### Finding a crystal with a given longitudinal speed of sound among crystals of two elements

Aim of this series: pick out, from 10 crystals of two elements, a crystal with a longitudinal speed of sound of 5.177 km/s within 0.200 km/s, calculating one candidate at a time with PBEsol in the unnamed plane-wave code. The table below records the mean nearest-neighbour distance of the candidates, taken from earlier calculations.

```
candidate   structure  mean nearest-neighbour distance (Å)
SiO2           P3_221                               1.6194
ZrNb             Cmmm                               2.9211
Ti2N            P-31m                               2.0693
In2Co          I4/mcm                               2.6492
La2Mg17          R-3m                               3.0270
NbIr3      Cu3Au type                               2.7446
Ta5Mo3         P4/mmm                               2.7518
SiGe7          Pmn2_1                               2.4261
Co3Ge2          P-6m2                               2.3036
ScN         rock salt                               2.2331
```

Guide for the choice: in earlier results for crystals of two elements, those with a larger mean nearest-neighbour distance mostly had a lower longitudinal speed of sound.

A first calculation on Ti2N gave a longitudinal speed of sound of 8.356 km/s. Since the value was too high, the next candidate needed a larger mean nearest-neighbour distance. Ta5Mo3, at 2.7518 Å, was run and gave 4.651 km/s. Fitting a straight line to the last two results pointed to a mean nearest-neighbour distance of about 2.6549 Å. Next was In2Co, with 2.6492 Å, the nearest available. Result: 3.632 km/s. The result for In2Co moved away from the target, against the rule of thumb, so the mean nearest-neighbour distance was not all that counted. The search went on. To bring the value up toward the target, a smaller mean nearest-neighbour distance was tried: Co3Ge2, at 2.3036 Å, which gave 5.800 km/s. A straight line through the last two results put the target at a mean nearest-neighbour distance of about 2.4029 Å. Of those left, SiGe7 came nearest (2.4261 Å) and gave 5.200 km/s. Its result lay within the tolerance, so this was the crystal looked for. The search ended after five runs.